This search looks for the share of Sb replaced by Bi at which the lattice parameter a of Li3Sb (Fm-3m) comes to 4.667 Å, within 0.005 Å, using PBEsol in VASP. Our setup supports runs at 0, 33.3, 66.7 and 100 % only.

At 33.3 %, the first calculation yields 4.627 Å. This is too low, and one run does not show which way to move, so the second run goes to 100 %. It gives 4.701 Å. The last two runs, joined by a straight line, point to roughly 69 %. At 66.7 %, the nearest available setting, the result is 4.664 Å. This lies within the tolerance of the target, so the search ends here.